# Finding a crystal with a chosen band gap among crystals of space group Cm that contain phosphorus

Calculations with PBE in VASP are used to find which of 16 crystals of space group Cm that contain phosphorus reaches a band gap of 1.392 eV, within 0.050 eV. We go through the candidates one by one.

For every candidate, the formation energy is already known from earlier calculations. Here they are.

```
candidate      formation energy (eV/atom)
Al2Ga3Sb2As2P                      -0.291
K4P3I3                             -0.803
InB5P6                             -0.125
AlIn4BAs5P                         -0.108
Tl6SbPO6                           -0.988
AlGa3Bi3P                          -0.037
Ga3InBi2SbP                        -0.051
TiAlIn4As5P                        -0.249
Ga4SbAs4P                          -0.164
AlIn4AsP4                          -0.295
TaNb2AsP2                          -0.877
AlGa2B3P6                          -0.174
Al4GaIn3As2P6                      -0.409
Al5Ga2As6P                         -0.464
Ga5AsP4                            -0.404
CrWP4                              -0.391
```

Among crystals of space group Cm that contain phosphorus, a higher formation energy has mostly gone with a smaller band gap in earlier results. This helps us decide which candidate to try. First in line is Al4GaIn3As2P6. The calculated band gap is 1.042 eV. The result falls short of the target. So we look for a lower formation energy and take K4P3I3, with -0.803 eV/atom. Its result is 1.918 eV. Drawing a straight line through the last two results, we expect the target near a formation energy of -0.566 eV/atom. The closest remaining candidate is Al5Ga2As6P at -0.464 eV/atom, and it gives 1.363 eV. That is close enough to 1.392 eV, and the search ends with this crystal.